Finding a crystal with a chosen formation energy among crystals of space group Pmmm that contain silicon

We have 11 crystals of space group Pmmm that contain silicon and want the one whose formation energy is −0.46 eV/atom, give or take 0.01 eV/atom. Each candidate is calculated separately with PET-MAD-S 1.6 in UPET 0.3.1. Earlier calculations give the following mean nearest-neighbour distances for the candidates:

```
candidate    mean nearest-neighbour distance (Å)
ZrHf7Si8                                   2.690
ZrTi2NbSi4                                 2.610
ZrTi3Si2Ge2                                2.637
TiNbSi2                                    2.590
HfTi7Si8                                   2.617
VMoSi2                                     2.514
TiVSi2                                     2.558
HfTi5Si6                                   2.614
Zr2HfTaSi4                                 2.661
TiTaSi2                                    2.580
HfTi3Si4                                   2.623
```

Earlier results for crystals of space group Pmmm that contain silicon show that those with a larger mean nearest-neighbour distance mostly have a lower formation energy. That is a useful guide when choosing the next candidate. The calculation for ZrTi3Si2Ge2, the first candidate, gives −0.50 eV/atom. The result is below the target, so I moved to a crystal with a smaller mean nearest-neighbour distance, namely HfTi7Si8 (2.617 Å). That gives −0.52 eV/atom. Contrary to the rule of thumb, HfTi7Si8 ends up further from the target, so other things besides the mean nearest-neighbour distance matter. We are below the target, so I chose TiNbSi2, which has a smaller mean nearest-neighbour distance (2.590 Å). The calculation gives −0.43 eV/atom. A linear estimate from the last two results suggests a mean nearest-neighbour distance of about 2.599 Å. Among those left, ZrTi2NbSi4 is closest with 2.610 Å. Its result is −0.46 eV/atom. So this crystal is the one, found after four runs.